Which of the crystals of four elements has the wanted volume per atom

Goal: a volume per atom of 18.1 Å³, within 0.5 Å³, among 13 crystals of four elements. The volume per atom comes from r2SCAN+D3(BJ) calculations in VASP, one candidate at a time. The candidates and their known mean atomic masses are:

| candidate | structure | mean atomic mass (u) |
|---|---|---|
| Hf2TeSeS2 | Pm | 105 |
| Sb4Te4SeS | Cm | 111 |
| BSbAsP | R3m | 60 |
| NbGaTe2Se2 | P-6m2 | 96 |
| LuTaSe2S2 | Pm | 96 |
| ZrHf4Se8S2 | P3m1 | 100 |
| NbW3Se4S4 | Cm | 91 |
| Zr2HfSnS8 | Cm | 61 |
| Na2La2BiCl5 | I4/mmm | 71 |
| GaIn2AsP2 | P3m1 | 73 |
| NbSnSe2S2 | Cm | 72 |
| RbCd2AsSe | I-4m2 | 93 |
| Bi2Sb2Te3Se3 | C2/m | 128 |

For crystals of four elements, those whose mean atomic mass is higher have mostly had a volume per atom that is larger as well, according to earlier results. That guides which candidate comes next.

The first candidate is LuTaSe2S2, and its volume per atom comes out as 23.6 Å³.

The result is above the target. I turn to a crystal with a lower mean atomic mass, GaIn2AsP2 (73 u), which gives 24.4 Å³.

The result for GaIn2AsP2 goes against the guide, so mean atomic mass cannot be the only factor. The search continues from here. Since the value is too high, a lower mean atomic mass is needed. BSbAsP has 60 u and gives 18.4 Å³.

So this is the crystal that fits the target of 18.1 Å³. The search ends after three runs.